### The shear strain between [11-20] and [1-100] at which BN (wurtzite) reaches a given mean nearest-neighbour distance

This part of the data set asks at which shear strain between [11-20] and [1-100] the mean nearest-neighbour distance of BN (wurtzite) reaches 1.5493 Å, within 0.0005 Å. The answer comes from calculations with PBEsol in the unnamed code. Within this data set, results can only be looked up at 0, +0.75, +1.5 and +2.25 %.

The first setting tried is +0.75 %, and the result is 1.5557 Å. That is too high, but one result alone does not tell which way to move. So the next run is at +1.5 %, which gives 1.5525 Å. The last two runs define a straight line that meets the target at about +2.25 %. The nearest setting available is +2.25 %, where the calculation gives 1.5492 Å. That lies close enough to the target of 1.5493 Å, so no further runs are needed.